I looked for the biaxial strain in the (001) plane at which the density of ZrFe2 (cubic Laves) hits 8.26 g/cm³ (tolerance 0.01 g/cm³), using PBEsol in VASP 6.6.1. Runs are only available at -1.5, -1, -0.5 and 0 %.

The first run, at -0.5 %, gives 8.18 g/cm³. Since stretching a crystal usually lowers its density and the value so far is too low, -1 % is the next setting to try. It gives 8.22 g/cm³.

A linear estimate from the last two runs points to about -1.50 %, so I ran the nearest setting, -1.5 %: 8.26 g/cm³. So the answer is -1.5 %, giving 8.26 g/cm³ for a target of 8.26 g/cm³, found in three runs.